**Finding the biaxial strain in the (100) plane that gives Ba2TiTaO6 (P4/mmm) a chosen strain normal to the plane**

The biaxial strain in the (100) plane is varied until the strain normal to the plane of Ba2TiTaO6 (P4/mmm), calculated with PET-OMat-S in UPET, lies within 0.1 % of 1.3 %. Calculations are available only at -2, -1, +1 and +2 %.

Starting at +1 %, the value is -0.6 %.

The value so far is too low. Since a crystal that is stretched in a plane usually gets thinner across it, the next setting is -1 %, which gives 0.6 %.

A straight line through the last two runs reaches the target at about -2.2 %. The nearest available setting, -2 %, gives 1.3 %.

This is within the tolerance, so the search ends after three runs.

All runs described above are collected here in order.

| strain (%) | normal strain (%) |
|---|---|
| 1 | -0.6 |
| -1 | 0.6 |
| -2 | 1.3 |